### Workflow record: minimum direct gap of AlN (wurtzite) controlled by biaxial strain in the (10-10) plane

The aim was to find the biaxial strain in the (10-10) plane at which the minimum direct gap of AlN (wurtzite) reached 4.466 eV, within 0.010 eV. Calculations with LDA in PySCF were used to answer this. Structural relaxation had been done earlier with r2SCAN, and those structures were used as input. The set of settings at which runs could be made was restricted to -3.6, -2.4, -1.2 and 0 %.

A first calculation was made at 0 %. The result was 4.365 eV. A value that was too low came from the first run, which had used the setting at the end of the range. The search therefore continued with -2.4 % on the only side left, and this run gave 4.534 eV. A linear estimate from the last two runs put the target at about -1.4 %, so the next run was made at the nearest available setting, -1.2 %. It gave 4.459 eV. This was within the tolerance of the target, and the search ended after three runs.